The question is at which strain along [100] under uniaxial stress the band gap of Ge8TeSe5S2 (Pm) reaches 0.670 eV, within 0.008 eV. I answered it with LDA calculations in GPAW. The structures themselves come from an earlier relaxation with rev-vdW-DF2, not with the method used here. Runs are limited to -2, -1, 0, +1 and +2 %, and no other settings are available.

First run: 0 %, giving 0.577 eV.

Too low. With only one point it isn't clear which way to move, so I tried +2 % next and got 0.669 eV. That's within the tolerance, so the search is done.